Among 10 crystals of space group R3m, we look for one whose band gap comes to 2.2 eV, allowing 0.2 eV either way. We calculate the band gap with GLLB-SC in GPAW 26.7.0, one crystal at a time. The crystal structures used here were relaxed beforehand with a different method, r2SCAN. We already know the mean atomic mass of every candidate. It is shown in the table below.

```
candidate   mean atomic mass (u)
GaAlSb2                     85.1
GeSnSeS                     75.6
ScAlN2                      25.0
B2SbP                       43.6
Zn3CdTe3Se                  96.3
GaAlP2                      39.7
MgHgSe2                     95.7
CdZnS2                      60.5
Rb2IBrO6                    47.4
Zn2SeS                      60.4
```

Earlier results for crystals of space group R3m show that those with a higher mean atomic mass mostly have a smaller band gap. We can use this to guide our choice among the candidates.

We start with B2SbP, whose band gap comes out as 0.6 eV.

Since the value is too low, a crystal with a lower mean atomic mass is chosen next. This is ScAlN2, with 25.0 u, and it gives 5.5 eV.

From a straight line through the two most recent results, we aim for a mean atomic mass of about 37.5 u. The nearest candidate left is GaAlP2, at 39.7 u, and the calculation gives 2.6 eV.

Here the search stops without a result. If we follow the rule that guided it and look at the values gathered so far, the mean atomic mass we are after should be between 39.7 u and 43.6 u. No untried candidate sits inside those bounds. Of all the crystals we computed in three runs, GaAlP2 came closest, with a value of 2.6 eV.